Biaxial strain in the (0001) plane required for a target volume per atom in AlInAsP (R3m)

The biaxial strain in the (0001) plane that brings the volume per atom of AlInAsP (R3m) to 24.45 Å³ ± 0.05 Å³ is sought, using PBEsol in VASP 6.6.1. Permitted settings for the runs are 0, +1, +2 and +3 %. Intermediate values are not available.

At 0 %, the result is 24.10 Å³. Stretching a crystal usually gives it more volume. As the value is too low, +1 % is the next setting to try. It gives 24.45 Å³. The result lies within the tolerance, and no further runs are needed.